**Search over pressure for a target density in SnAs (rock salt)**

Goal: find the pressure at which the density of SnAs (rock salt) reaches 6.906 g/cm³, within 0.020 g/cm³. Calculations with MACE-MPA-0 in MACE are used to answer this. Of all possible settings, only 0, 1, 2, 3 and 4 GPa can be used in a run.

A first run is made at 0 GPa and gives 6.727 g/cm³.

Because pressure raises the density, a value that is too low means stepping toward 1 GPa. Result: 6.824 g/cm³.

The target should fall at about 1.8 GPa, going by a straight line through the last two runs. 2 GPa is the nearest available choice and gives 6.914 g/cm³.

This meets the tolerance. Search finished.